Calculations with PET-OMat-S in UPET 0.3.1 are used to find the biaxial strain in the (001) plane that brings the strain normal to the plane of ZrHf2Ti2N5 (I4/mmm) to 0.83 %, within 0.08 %. Calculations are available only at the following settings: -1.5, -0.75, +0.75 and +1.5 %.

A first run is made at -0.75 %. It gives 0.43 %.

It is known that a crystal that is stretched in a plane usually gets thinner across it. As the value is too low, the search moves to -1.5 % and obtains 0.88 %. With this value inside the tolerance, the search is complete after two runs.